# Screening of films with (10-10) faces for a target surface energy

A surface energy of 0.5 J/m², within 0.1 J/m², is the target for a search among 11 films with (10-10) faces. Each candidate is calculated in turn with PET-MAD-S 1.6 in UPET.

Listed below is the mean nearest-neighbour distance of every candidate, as known from earlier calculations.

```
candidate	crystal structure	film	mean nearest-neighbour distance (Å)
V2WC3(10-10)	P-62c	12.8 Å	2.08
HfTiC2(10-10)	R-3m	5.5 Å	2.03
Hf3Sb2S3(10-10)	P-62m	6.2 Å	2.50
Mg2Pb(10-10)	CdI2 type	14.7 Å	3.07
Mg2Sn(10-10)	P-62m	9.7 Å	3.04
NbW2(10-10)	CdI2 type	11.7 Å	2.65
AlGa5N6(10-10)	P31m	4.8 Å	1.86
TaSiC2(10-10)	P6_3mc	13.9 Å	1.93
Al6CuPt2(10-10)	P-3m1	10.8 Å	2.46
RhPb(10-10)	P6/mmm	16.4 Å	2.76
YRe2(10-10)	P6_3/mmc	9.4 Å	2.72
```

Earlier results for films with (10-10) faces show that those with a larger mean nearest-neighbour distance mostly have a lower surface energy. For films with (10-10) faces, this is used to guide the choice.

The search starts with RhPb(10-10), which gives 1.1 J/m². As the last value lies above the target, Mg2Sn(10-10), with a larger mean nearest-neighbour distance of 3.04 Å, follows. It yields 0.6 J/m². This crystal is therefore the one sought, and the search ends after two runs.